The task was to find which of 9 crystals of space group P-3m1 that contain ruthenium had an elastic constant C33 of 437 GPa, within 9 GPa. The elastic constant C33 was calculated with SevenNet-l3i5 in SevenNet 0.13.0 for one candidate at a time.

Before the search, the mean nearest-neighbour distance of each candidate was collected from earlier calculations:

| candidate | mean nearest-neighbour distance (Å) |
|---|---|
| PdRu | 2.69 |
| Co2RuSi6 | 2.30 |
| Zr2RuN3 | 2.25 |
| NiRu5 | 2.65 |
| Co3Ni2Ru | 2.48 |
| Cs4PtRuF12 | 2.24 |
| Al3Ni2Ru | 2.52 |
| IrRu | 2.68 |
| CoRu2Si6 | 2.36 |

For crystals of space group P-3m1 that contain ruthenium, earlier results had shown that a larger mean nearest-neighbour distance mostly went with a higher elastic constant C33. The next candidate was chosen with this in mind.

The first calculation was for Zr2RuN3, and the result was 292 GPa.

The value was too low. The next candidate therefore had a larger mean nearest-neighbour distance: Co3Ni2Ru, with 2.48 Å, which gave 387 GPa.

A linear estimate from the last two results placed the target at a mean nearest-neighbour distance of about 2.60 Å. The nearest candidate left was NiRu5 (2.65 Å), which gave 442 GPa.

The result was within the tolerance, so this crystal was the one looked for.